Which of 9 crystals that contain boron has an entropy at 298 K of 11.56 J/(K·mol of atoms), to within 0.50 J/(K·mol of atoms)? To answer this, candidates are calculated one after another with PBEsol in Quantum ESPRESSO. The candidates and their mean nearest-neighbour distance, as known from earlier calculations, are given in the table below.

```
candidate       mean nearest-neighbour distance (Å)
YZrB4 (Pmmm)                                 2.0796
Ti3AlB (Pm-3m)                               2.2904
NbB2 (P6/mmm)                                2.0002
Mg3PbB (Pm-3m)                               2.5066
InBPN (P3m1)                                 1.8137
GaBP2 (P-4m2)                                2.1019
RuB2 (Fddd)                                  2.0173
ZrTi2B6 (R-3m)                               1.9782
V2MoB6 (R-3m)                                1.9226
```

The choice of candidates is guided by earlier results for crystals that contain boron, in which a larger mean nearest-neighbour distance mostly accompanies a higher entropy at 298 K. Starting with Ti3AlB, one obtains an entropy at 298 K of 23.04 J/(K·mol of atoms). Since the result is too high, the search moves to a smaller mean nearest-neighbour distance. The candidate ZrTi2B6, whose mean nearest-neighbour distance is 1.9782 Å, gives 10.10 J/(K·mol of atoms). A linear estimate from the last two results places the target near a mean nearest-neighbour distance of 2.0134 Å. The nearest remaining candidate is RuB2, with 2.0173 Å, which yields 13.15 J/(K·mol of atoms). As the result exceeds the target, the next candidate should have a smaller mean nearest-neighbour distance. NbB2, at 2.0002 Å, is chosen and yields 13.05 J/(K·mol of atoms). On the basis of the results so far and the rule that guided the search, the wanted crystal should have a mean nearest-neighbour distance between 1.9782 Å and 2.0002 Å. None of the remaining untried candidates lies in that range, so the search ends here without a match. The closest result was that of ZrTi2B6, with 10.10 J/(K·mol of atoms).